Which of 11 crystals of space group C2/m has a net spin moment per atom of 0.467 μB, within 0.030 μB? Candidates are calculated one at a time with PBE using VASP 6.6.1. The structures used here come from an earlier relaxation with PBEsol.

For reference, the table gives the density of states near the Fermi level of all candidates. The numbers are from earlier calculations.

```
candidate   DOS within 0.2 eV of the Fermi level (states/eV per atom)
Fe3Se4                                                            0.8
CoAu2Rh                                                           1.2
Co3Cu2                                                            1.0
Al2CoRh                                                           0.7
CoNi2Rh                                                           1.2
MnAl2B6                                                           0.3
Sr2RuSnO6                                                         0.5
Sr2HfRuO6                                                         0.3
CoCu4                                                             0.7
CoRhIr2                                                           1.1
RbSrFe4As4                                                        0.8
```

Earlier results for crystals of space group C2/m show a trend. Those with a higher density of states near the Fermi level mostly have a larger net spin moment per atom. This trend guides the choice of candidates.

1. Candidate one is MnAl2B6. Its calculated net spin moment per atom is 0.232 μB.
2. The value is too low. The next crystal, Al2CoRh, has a higher density of states near the Fermi level of 0.7 states/eV per atom. The result is 0.183 μB.
3. The result for Al2CoRh moved away from the target, against the rule of thumb. So the density of states near the Fermi level is not all that counts. The search goes on. Since the result falls short of the target, the next candidate should have a higher density of states near the Fermi level. Co3Cu2 is chosen (1.0 states/eV per atom), and 0.966 μB is obtained.
4. The result is above the target. The next candidate should have a lower density of states near the Fermi level. That is Fe3Se4, at 0.8 states/eV per atom, which gives 0.482 μB.

This matches the target of 0.467 μB within the tolerance. The search ends with this crystal.